The task is to find the share of In replaced by Al at which InP (zinc blende) has a longitudinal speed of sound of 6.162 km/s, to within 0.100 km/s. Calculations with GFN1-xTB, run in tblite 0.8.0, are used for this. For this question, the available settings are 0, 50, 75 and 100 % only.

The search starts at 0 %. The result there is 4.716 km/s. An extreme setting was used first, and the value it produced is below the target. Because no setting lies further out, the search proceeds inward to 75 %, which gives 6.103 km/s. This agrees with the target of 6.162 km/s to within the tolerance, which ends the search after two runs.